The target is a density of 5.940 g/cm³ for CdTe (zinc blende), within 0.050 g/cm³. The setting to vary is the pressure. Each run uses PET-MAD-S 1.6 in UPET 0.3.1. Only the following settings can be computed: 0, 2, 4 and 8 GPa.

At 8 GPa, the first run yields 6.563 g/cm³.

The value so far is too high. We know that pressure raises the density. The next setting is therefore 4 GPa. It gives 6.170 g/cm³.

The linear estimate from the last two runs is about 1.7 GPa. We run the nearest setting, 2 GPa. The result is 5.937 g/cm³.

This is close enough. The search is complete after three runs.